**A crystal with a chosen formation energy among crystals that contain indium**

Among 14 crystals that contain indium, we search for a formation energy of −0.67 eV/atom, with a tolerance of 0.10 eV/atom. The formation energy is calculated for one candidate after another, with MACE-MPA-0+D3(BJ) in MACE 0.3.16. Below is the mean nearest-neighbour distance of each candidate. These numbers are from earlier calculations.

| candidate | structure | mean nearest-neighbour distance (Å) |
|---|---|---|
| AlGaInSb3 | Cm | 2.67 |
| GaInSeS | P6_3mc | 2.52 |
| Y6Sc4GaInN12 | C2/m | 2.27 |
| InSb2Se4Br | C2/m | 2.69 |
| ScGa2InO6 | R3 | 1.97 |
| Sc2GaInO6 | P-6m2 | 2.04 |
| In2SeS | P6_3mc | 2.60 |
| CuInS2 | I-42d | 2.35 |
| GaInAsP | Cm | 2.44 |
| GaIn3S4 | P3m1 | 2.49 |
| Y2GaInN4 | R3m | 2.31 |
| Al3InSb3As | R3m | 2.57 |
| Y2GaInO6 | R3 | 2.09 |
| Sc2GaInS6 | P-3m1 | 2.51 |

I used a trend from earlier results for crystals that contain indium. In these, a larger mean nearest-neighbour distance mostly comes with a higher formation energy.

Our first candidate is In2SeS, with a calculated formation energy of −0.55 eV/atom. That value is too high. We move to a smaller mean nearest-neighbour distance and take Al3InSb3As, whose mean nearest-neighbour distance is 2.57 Å. The result is −0.12 eV/atom. Al3InSb3As did not behave as expected. Its result is further from the target. This shows that mean nearest-neighbour distance is not the only factor. We keep searching. Since the result is too high, we look for a smaller mean nearest-neighbour distance. GaIn3S4 has 2.49 Å. Its result is −0.63 eV/atom. This is within the tolerance of the target. So this is the crystal we were looking for.